### Adjusting the thickness of a film with (110) faces to reach a required minimum direct gap of ZnSe (zinc blende)

The question is at which thickness of a film with (110) faces the minimum direct gap of ZnSe (zinc blende) reaches 1.953 eV, within 0.020 eV. This is answered by calculations with PBEsol in Quantum ESPRESSO 7.5. The available settings are limited to 4, 6, 8 and 10 Å.

The initial run was done at 8 Å and yields 1.902 eV. This is too low, and from one run the direction to go is not known, so a second run is made at 10 Å. It gives 1.780 eV. As the last step moved away from the target, a run at 6 Å on the opposite side was made. It yields 1.957 eV. That lies within the tolerance, and no further runs were needed.

The table below lists every run mentioned above, in the sequence in which the runs were made.

| thickness (Å) | minimum direct gap (eV) |
|---|---|
| 8 | 1.902 |
| 10 | 1.780 |
| 6 | 1.957 |